# Finding the right pressure for a chosen density in NbO2 (I4_1/a)

The task is to find the pressure at which NbO2 (I4_1/a) has a density of 5.998 g/cm³, within 0.007 g/cm³, using PBEsol calculations in CP2K 2026.2. The search is confined to 0, 1.5, 3 and 6 GPa, as these are the only settings at which runs can be made.

Starting at 0 GPa, the calculation gives 5.925 g/cm³. The result so far is too low, and physics points the way: pressure raises the density. Moving accordingly to 1.5 GPa gives 5.963 g/cm³. A straight line through the last two runs reaches the target at about 2.9 GPa. The nearest available setting is 3 GPa, which gives 6.000 g/cm³. Close enough: the search is complete.